Locating a specified shear modulus among crystals that contain palladium

This memo records a search among 9 crystals that contain palladium for a shear modulus of 31.50 GPa within 1.00 GPa, calculating one candidate at a time with SevenNet-l3i5 in SevenNet.

Candidate volumes per atom from earlier calculations are tabulated below.

| candidate | structure | volume per atom (Å³) |
|---|---|---|
| ZnNiAgPd | Cm | 14.667 |
| Pd4Pt2Si2Ge | Amm2 | 15.033 |
| CoPdSi2 | Pmmn | 12.569 |
| BaPd4O8 | R-3m | 16.178 |
| PdRu3Si3Ge | Pm | 14.312 |
| CoAg4PdSn2 | Pm | 17.675 |
| CoNi3PdPt3 | P-4m2 | 13.206 |
| NiPd2IrSi4 | Pm | 14.281 |
| Fe3Co2Pd5 | C2/m | 13.693 |

Guide for crystals that contain palladium: a larger volume per atom mostly means a lower shear modulus, according to earlier results.

Candidate 1: Fe3Co2Pd5. Result: 61.06 GPa. The last value is too high. Moving to a larger volume per atom, the next candidate is BaPd4O8, with 16.178 Å³. It gives 31.41 GPa. This is the crystal sought, and the search ends.